Search among crystals of two elements for a given Fermi velocity

Which of 8 crystals of two elements has a Fermi velocity of 10.9 ×10⁵ m/s, within 0.1 ×10⁵ m/s? The Fermi velocity is calculated with r2SCAN+D3(BJ)-ATM+SOC in the unnamed plane-wave code, one candidate at a time.

The table lists the known mean atomic mass of every candidate.

| candidate | structure | mean atomic mass (u) |
|---|---|---|
| CuAu3 | Cmmm | 164 |
| Pt2Si | I4/mmm | 139 |
| AgAu3 | Cmmm | 175 |
| InSe | rock salt | 97 |
| NbGe2 | I4/mmm | 79 |
| InS | rock salt | 73 |
| InTe | rock salt | 121 |
| ZrTa | Cmmm | 136 |

The search is guided by a trend seen in earlier results for crystals of two elements: where the mean atomic mass is higher, the Fermi velocity is mostly higher as well.

The calculation for AgAu3 comes first and yields 11.7 ×10⁵ m/s. This is too high, so the next candidate has a lower mean atomic mass: CuAu3, at 164 u. It gives 10.8 ×10⁵ m/s. Its result meets the target of 10.9 ×10⁵ m/s within the tolerance, and the search among the crystals ends.